Choosing the strain along [010] under uniaxial stress to tune the density of NbW3Se4S4 (Pm)

Question: which strain along [010] under uniaxial stress gives NbW3Se4S4 (Pm) a density of 7.770 g/cm³, to within 0.007 g/cm³? Runs with VASP 6.6.1 at the r2SCAN+D3(BJ) level settle it. The calculations are limited to -1.5, -0.75, 0, +0.75 and +1.5 %.

Starting at 0 %, we obtain 7.696 g/cm³.

With the value too low and given that stretching a crystal usually lowers its density, the search continues at −1.5 %: 7.772 g/cm³. That matches 7.770 g/cm³ within tolerance, so the search stops here, after two runs.